Adjustment of the volume per atom of Li2S (antifluorite) by share of S replaced by Se

The following runs, performed with PBEsol in Quantum ESPRESSO 7.5, seek the share of S replaced by Se that brings the volume per atom of Li2S (antifluorite) to 16.3 Å³, with a tolerance of 0.1 Å³. Calculations are available only at the following settings: 0, 25, 50, 75 and 100 %.

The first run, at 25 %, gives 15.7 Å³.

Being too low, this value calls for a second run, since the direction cannot be inferred from one point. At 75 % the result is 16.9 Å³.

The straight line defined by the last two runs meets the target at approximately 50 %. The next run is therefore made at 50 %, the nearest available setting, giving 16.3 Å³.

The result is within the tolerance, so no further run is needed. In total, three runs were made.